# Locating the biaxial strain in the (001) plane at which Bi3SbTe6 (R3m) reaches a set band gap

At which biaxial strain in the (001) plane does the band gap of Bi3SbTe6 (R3m) reach 0.236 eV, within 0.006 eV? We answer this with PBE+D3 calculations in SIESTA. Before these calculations, all structures were relaxed with a different method, PBE+D3(BJ). Only the settings -1, -0.5, 0 and +0.5 % can be computed, and the search is restricted to them.

At 0 %, the first result is 0.194 eV.
This is too low, and one run does not show which way to go. A second run at -0.5 % gives 0.224 eV.
The last step went the right way but not far enough, so we continue to -1 %. It gives 0.254 eV.
Between the neighbouring settings -1 % and -0.5 %, the result passes 0.236 eV, but neither setting lands within the tolerance. The best available is -0.5 %, which gives 0.224 eV. Interpolating linearly between the two results gives an estimate of about -0.70 %.